Maximum atomic spin moment of Fe (bcc) versus share of Fe replaced by Ta: search for a target value

Target: a maximum atomic spin moment of 2.384 μB for Fe (bcc), within 0.010 μB. The share of Fe replaced by Ta is varied, and each run is calculated with PBEsol in VASP 6.6.1. The available settings are limited to 0, 3.12, 6.25 and 12.5 %.

At 3.12 %, the first run yields 2.281 μB. Since the value is too low and one point gives no direction, 12.5 % is tried next, giving 2.386 μB. This is within tolerance of the target, 2.384 μB, and the search ends after two runs. Between the runs, the interpolated setting for exactly 2.384 μB is about 12.32 %.